Out of 8 crystals that contain iodine, which one has a formation energy of -0.2713 eV/atom (within 0.0400 eV/atom)? To find out, we calculated the formation energy for the candidates one after the other, using PET-OMAD-S in UPET 0.3.1. Here are the mean nearest-neighbour distances of all the candidates, as found in earlier calculations.

| candidate | mean nearest-neighbour distance (Å) |
|---|---|
| LiI (NiAs type) | 2.94 |
| Cu2AuI3 (P3m1) | 2.59 |
| CsRbSnI3Br3 (C2) | 2.93 |
| Li4H3I (Pm-3m) | 2.50 |
| CsCuICl (P4/mmm) | 2.93 |
| AgAu3Hg4Te4I4 (Pm) | 2.71 |
| Cu3AgI4 (P-43m) | 2.61 |
| MgScSe2I (I-4m2) | 2.65 |

Among crystals that contain iodine, earlier results show that a lower formation energy is mostly found where the mean nearest-neighbour distance is larger. This guided our choice. We started with LiI, which gives -1.3398 eV/atom. Since this is too low, the next candidate should have a smaller mean nearest-neighbour distance. We chose Cu2AuI3 (2.59 Å) and got -0.1457 eV/atom. Since this is too high, the next candidate should have a larger mean nearest-neighbour distance. We chose MgScSe2I (2.65 Å) and got -1.2174 eV/atom. From a straight line through the last two results, the target lies at a mean nearest-neighbour distance of about 2.60 Å. The nearest candidate left is Cu3AgI4, with 2.61 Å, giving -0.2521 eV/atom. Since this is within the tolerance of the target, we can stop here.